### Screening crystals of three elements by minimum direct gap

Among 11 crystals of three elements, we look for one with a minimum direct gap of 1.51 eV, to within 0.10 eV. Each candidate is calculated in turn, with vdW-DF-cx in Quantum ESPRESSO. The crystal structures had been relaxed beforehand, using PBEsol. Each candidate's mean atomic mass is known in advance, and the table lists it.

| candidate | mean atomic mass (u) |
|---|---|
| Mg2ZnO3 (I4/mmm) | 27.00 |
| Si5GeSn2 (Cmm2) | 56.31 |
| Mg2TeSe (Pmn2_1) | 63.80 |
| KAsF6 (R-3m) | 28.50 |
| BeCd2S3 (P3m1) | 55.00 |
| GaBO3 (R-3c) | 25.71 |
| CdPbS2 (Pmmn) | 95.93 |
| Cd5SeS4 (Cm) | 76.93 |
| HfNiSn (half-Heusler) | 118.63 |
| KAuF6 (R-3m) | 43.76 |
| AlGa5N6 (P3m1) | 38.30 |

Earlier results for crystals of three elements show that those with a higher mean atomic mass mostly have a smaller minimum direct gap. We use this to guide the choice.

The first candidate, KAsF6, comes out at 5.05 eV. That is too high, so next we take a crystal with a higher mean atomic mass: CdPbS2, whose mean atomic mass is 95.93 u. It gives 1.45 eV. Close enough to 1.51 eV. This crystal is the one we were after.